Finding the strain along [001] under uniaxial stress that gives BaSrHf2O6 (P4/mmm) a chosen density

For BaSrHf2O6 (P4/mmm), the strain along [001] under uniaxial stress is sought at which the density comes to 8.08 g/cm³ (within 0.01 g/cm³). The runs use PET-OMAD-S in UPET 0.3.1. The accessible settings are limited to -2.4, -1.2, 0, +1.2 and +2.4 %.

A first run at +1.2 % yields 7.96 g/cm³. The result so far is too low. As stretching a crystal usually lowers its density, the search moves to -1.2 %, which yields 8.09 g/cm³. The target 8.08 g/cm³ is met within the tolerance, and the search ends.